# Finding the pressure at which MgGe2PbN4 (Cm) reaches a set lattice parameter c

This search concerns MgGe2PbN4 (Cm): which pressure gives a lattice parameter c of 5.17 Å, within 0.01 Å? Each run is a PBE+D3 calculation in CP2K 2026.2. We can only run the calculations at 0, 2.5, 5, 7.5 and 10 GPa.

Run one is at 0 GPa. It gives 5.26 Å. Because pressure usually shortens the lattice parameters and the current value is too high, the next setting to try is 5 GPa. This yields 5.19 Å.

A straight line through the last two runs reaches the target at about 6.4 GPa. The nearest available setting is 7.5 GPa, which gives 5.17 Å. The result matches the target within the tolerance, so we stop here.